Problem: which of 12 crystals that contain gallium has a minimum direct gap of 0.702 eV, within 0.100 eV? The minimum direct gap is calculated with PW91 in FLEUR, one candidate at a time. The crystal structures were relaxed beforehand with another method, PBEsol. Each candidate's mean atomic mass is listed here:

| candidate | structure | mean atomic mass (u) |
|---|---|---|
| ScGa2InN4 | P-42m | 44 |
| AlGa3As2P2 | Cm | 56 |
| GaInCu2O4 | P2/m | 47 |
| Sc2GaInN4 | P2/m | 41 |
| Al3GaSb4 | P3m1 | 80 |
| AlGaSbAs | P3m1 | 73 |
| LuGaO3 | P6_3/mmc | 59 |
| GaAlN2 | R-3m | 31 |
| Ga2InP3 | P3m1 | 58 |
| YGaN2 | R-3m | 47 |
| Ga3AlAs4 | P-4m2 | 67 |
| ScGa2InO6 | R3 | 40 |

Earlier results for crystals that contain gallium show that those with a higher mean atomic mass mostly have a smaller minimum direct gap. This guides the choice of the next candidate.

First comes AlGaSbAs. Its minimum direct gap is 0.284 eV. Below the target: a lower mean atomic mass is needed, and Ga3AlAs4, at 67 u, gives 0.671 eV. That matches the target of 0.702 eV, and the search stops after two runs.